Target lattice parameter a of Al3GaSb4 (P-43m) reached through the share of Sb replaced by As

Calculations with PET-OMAD-S in UPET are used to find the share of Sb replaced by As at which Al3GaSb4 (P-43m) has a lattice parameter a of 5.909 Å, to within 0.020 Å. No settings other than 0, 25, 50, 75 and 100 % were considered in the runs.

A first run at 0 % gives 6.144 Å.

A value that is too high was obtained in the first run, which used the extreme setting. Only one side is therefore left, and 50 % is run next, giving 5.912 Å.

This meets the target: at 50 %, 5.912 Å is obtained, after two runs in all.